Among 13 crystals of space group I4_1md, one is sought whose band gap equals 2.0 eV within 0.1 eV. The candidates are calculated one after the other with r2SCAN in the unnamed plane-wave code. Earlier calculations give the following values of formation energy for the candidates.

| candidate | formation energy (eV/atom) |
|---|---|
| TiMoN | -0.9127 |
| IrWO4 | -1.5223 |
| LuAuSeS | -1.1988 |
| NbVO4 | -2.8188 |
| In2TeS2 | -0.6611 |
| LuCuSeS | -1.3272 |
| InIrO4 | -1.1703 |
| SiGeO4 | -2.3233 |
| WSiO4 | -2.2664 |
| GeSnO4 | -1.7943 |
| WMoN | -0.2247 |
| VGeS4 | -0.4941 |
| SnSiO4 | -2.2354 |

Among crystals of space group I4_1md, the band gap has in earlier results mostly fallen as the formation energy rises, and the search is guided accordingly. The first candidate is TiMoN, whose band gap comes out as 0.0 eV. The result lies below the target. The next choice is therefore SnSiO4, whose formation energy of -2.2354 eV/atom is lower. Its result is 3.3 eV. The last two results suggest, by a linear estimate, a formation energy of about -1.7143 eV/atom. GeSnO4 is closest among those left, at -1.7943 eV/atom. It yields 1.9 eV. This lies within the tolerance, and the crystal is accordingly the one sought.